To find out which share of Sb replaced by Sn brought the lattice parameter c of GaInSb2 (P3m1) to 7.57 Å (within 0.01 Å), I did a series of calculations in VASP with PBE. Runs were possible at 0, 5.56, 12.5 and 25 % and at no other settings.

Starting at 0 %, I got 7.48 Å. The result from the first run, made at an end setting, was too low. Because no setting existed past that end, the search could only continue in one direction, and 12.5 % gave 7.57 Å. With that run inside the tolerance, the search was complete after two runs.